### A hunt through films that contain aluminium for a given surface energy

We have 10 films that contain aluminium and want one with a surface energy of 2.018 J/m², give or take 0.060 J/m². Each candidate gets its own PET-OMat-S+D3(BJ) calculation in UPET 0.3.1. Earlier calculations already give the mean nearest-neighbour distance of each candidate, listed below.

```
candidate         crystal structure   film  mean nearest-neighbour distance (Å)
ScAl2InN4(11-20)               P3m1  6.6 Å                                1.922
Al2O3(0001)                    R-3c  8.7 Å                                1.799
Al2In3SbP4(010)                  Cm  8.2 Å                                2.457
AlGaInSb3(010)                 Imm2  8.9 Å                                2.701
Al2InSb2As(010)                  Cm  8.7 Å                                2.559
AlGaCu2O4(11-20)              P-3m1  5.9 Å                                1.837
Al2InSbAs2(010)                Imm2  4.2 Å                                2.509
Al2SbAs(11-20)                  R3m  6.3 Å                                2.505
AlGaInN3(11-20)                P3m1  7.6 Å                                2.046
Al2GaInS6(010)                   Cm  5.5 Å                                2.260
```

In earlier results for films that contain aluminium, candidates whose mean nearest-neighbour distance is larger mostly have a surface energy that is lower. This guides which one the search tries.

The first candidate is Al2SbAs(11-20), and its surface energy comes out at 0.809 J/m².

The result falls short. The next candidate, AlGaCu2O4(11-20), has a smaller mean nearest-neighbour distance of 1.837 Å and yields 1.390 J/m².

Too low. We turn to Al2O3(0001), whose mean nearest-neighbour distance is smaller at 1.799 Å, and obtain 2.049 J/m².

With that, the search finds its crystal and ends.